### Locating a prescribed elastic constant C11 among crystals of two elements

Question: which of the 13 crystals of two elements has an elastic constant C11 of 602.5 GPa, within 20.0 GPa? The elastic constant C11 is calculated with r2SCAN in the unnamed code, one candidate at a time.

Mean nearest-neighbour distance of the candidates, from earlier calculations:

| candidate | mean nearest-neighbour distance (Å) |
|---|---|
| La3In (Cu3Au type) | 3.59 |
| LiNi8 (I4/mmm) | 2.43 |
| Ni2Rh7 (P-31m) | 2.62 |
| SnS2 (Fd-3m) | 2.58 |
| Ta3Al (Pm-3n) | 2.67 |
| Ir2Sb (antifluorite) | 2.61 |
| NbPt3 (Cu3Au type) | 2.81 |
| NbC (zinc blende) | 2.09 |
| Be2C (antifluorite) | 1.87 |
| ThTe (rock salt) | 3.16 |
| HfNi2 (cubic Laves) | 2.57 |
| SnS (rock salt) | 2.90 |
| PdSb (NiAs type) | 2.76 |

The choice is guided by earlier results for crystals of two elements, in which those with a larger mean nearest-neighbour distance mostly have a lower elastic constant C11. For Ir2Sb, the first candidate, the elastic constant C11 is 326.6 GPa. Since the last result is too low, the next candidate has a smaller mean nearest-neighbour distance: NbC, at 2.09 Å, giving 305.6 GPa. The result for NbC moved away from the target, against the rule of thumb. So mean nearest-neighbour distance is not all that counts. The search continues. Since the last result is too low, the next candidate has a smaller mean nearest-neighbour distance: Be2C, at 1.87 Å, giving 606.0 GPa. The result matches the target 602.5 GPa, so this is the crystal looked for. The search stops after three runs.